### Searching crystals that contain cadmium for a target Debye temperature

This exercise looks for a Debye temperature of 146.4 K, within 10.0 K, among 13 crystals that contain cadmium. Candidates are run one after the other with SevenNet-l3i5 in SevenNet.

The following table gives the mean nearest-neighbour distance of the candidates, taken from earlier calculations.

```
candidate   structure  mean nearest-neighbour distance (Å)
AlCdBiTe          R3m                                 2.77
MgCdPb2N4         I-4                                 2.16
Cd4SiGeO8        P3m1                                 1.90
Mg4ZnCd2O7         Cm                                 2.12
MgZn6CdO8          Cm                                 2.01
ZnCdCu2O4      P4/mmm                                 2.19
MgCd2Hg3S6       P3m1                                 2.56
CdAu3P6            C2                                 2.30
Zn4CdTe4Se        R3m                                 2.65
ZnCd2HgTe4       P3m1                                 2.80
MgCdO2         P4/nmm                                 2.14
ZnCdSn2O6          R3                                 2.09
BaSrCdP2       Cmc2_1                                 2.87
```

The search is guided by earlier results for crystals that contain cadmium: where the mean nearest-neighbour distance is larger, the Debye temperature is mostly lower.

We start with Cd4SiGeO8 and obtain a Debye temperature of 273.1 K.

Since the value is above the target, the next choice is ZnCdCu2O4, whose mean nearest-neighbour distance is larger at 2.19 Å. The result is 393.5 K.

Against expectation, ZnCdCu2O4 moved the result away from the target. The mean nearest-neighbour distance alone does not decide, and the search continues. Since the value is above the target, the next choice is ZnCd2HgTe4, whose mean nearest-neighbour distance is larger at 2.80 Å. The result is 148.7 K.

This crystal meets the target of 146.4 K, and the search stops here.